## Finding the biaxial strain in the (001) plane that gives Pt8Si7Ge (Pm) a target strain normal to the plane

Which biaxial strain in the (001) plane gives Pt8Si7Ge (Pm) a strain normal to the plane of 1.31 %, within 0.20 %? We address this with PBE calculations in VASP. Calculations are available only at -2.4, -1.2, +1.2 and +2.4 %.

The initial setting is -2.4 %. It yields 2.80 %.

The current result is too high. It is known that a crystal that is stretched in a plane usually gets thinner across it. This points to -1.2 %, which yields 1.27 %.

It matches 1.31 % within the tolerance. The search ends after two runs.

Between the runs, interpolation gives about -1.23 % for exactly 1.31 %.